The task: among 12 crystals that contain zirconium, find one whose minimum direct gap is 1.944 eV, within 0.060 eV. We run PBE+D3(BJ) in VASP for one crystal at a time. We already know the mean nearest-neighbour distance of each candidate from earlier calculations:

```
candidate   structure  mean nearest-neighbour distance (Å)
ZrHfSi2O8        C2/m                                 1.79
ZrTiI8             P2                                 2.72
Zr2SiGeO8        Pmm2                                 1.91
ZrHf2S6         P-31m                                 2.54
ZrHfTi2O8        Pmm2                                 1.98
ZrHf3Se8        P-3m1                                 2.67
ZrSn2S6         P-3m1                                 2.57
ZrHfI2N2          R3m                                 2.45
ZrHf3S8         P-3m1                                 2.54
ZrHf2Se3S3       P3m1                                 2.60
ZrSn4Se10       P-3m1                                 2.72
ZrHf2Se5S        P3m1                                 2.64
```

Among crystals that contain zirconium, a larger mean nearest-neighbour distance mostly goes with a smaller minimum direct gap, according to earlier results. That helps us pick the next candidate.

Our first calculation is for ZrHf2Se3S3. It gives 0.932 eV. That is too low. So next we pick a crystal with a smaller mean nearest-neighbour distance: ZrHfTi2O8, at 1.98 Å. It gives 2.262 eV. The result is too high. We move to a larger mean nearest-neighbour distance and take ZrHfI2N2 (2.45 Å). It gives 1.945 eV. That is close enough to 1.944 eV. This crystal is the one we wanted.